Using PBEsol in Quantum ESPRESSO, we searched among 10 films that contain phosphorus for one whose net spin moment per atom is 0.68 μB, allowing a deviation of 0.03 μB, and calculated the candidates one by one. The table below lists the density of states near the Fermi level of the candidates, taken from calculations carried out earlier.

```
candidate         crystal structure                     film  DOS within 0.2 eV of the Fermi level (states/eV per atom)
Mn4AsP3(100)                      –  10 Å, As at the surface                                                       0.81
FeCoP(001)                     Pnma                   12.9 Å                                                       0.68
Cs2TiPCl(11-20)               P-6m2                    8.5 Å                                                       0.49
Mn2CoNiP2(100)               Pmn2_1                    6.8 Å                                                       0.72
SrMn2P2(11-20)                P-3m1                    5.7 Å                                                       0.66
Ca3Co6As4P2(101)                  –   11 Å, P at the surface                                                       0.68
Mn4P3Te(100)                      –  10 Å, Te at the surface                                                       0.74
MnP(100)                       Pnma                   10.3 Å                                                       0.80
Fe2Ni2AsP(11-20)               R-3m                    3.7 Å                                                       0.61
BaMn2P2(101)                 I4/mmm                    3.6 Å                                                       0.90
```

The selection was guided by the trend seen earlier for films that contain phosphorus, in which a higher density of states near the Fermi level mostly comes with a larger net spin moment per atom. The first candidate was Cs2TiPCl(11-20), whose net spin moment per atom came out as 0.20 μB. That was lower than wanted, so the search continued with Fe2Ni2AsP(11-20), which has a higher density of states near the Fermi level at 0.61 states/eV per atom. Its result was 0.70 μB. This is the crystal that was sought, so the search ended here after two runs.